Target: a mean nearest-neighbour distance of 2.5154 Å for AlCo (CsCl type), within 0.0070 Å. The share of Co replaced by Ir is varied, and each run is calculated with PET-OMAD-S in UPET. Results can be obtained for 0, 33.3, 66.7 and 100 %, but not for intermediate or other settings.

We start at 33.3 % and obtain 2.4613 Å.

This lies below the target. To find the direction, a second run is made at 100 %, which gives 2.5885 Å.

A linear estimate from the last two runs gives about 62 %. The closest setting available is 66.7 %, which yields 2.5144 Å.

With the target of 2.5154 Å met within tolerance, no further run is needed. The search took three runs.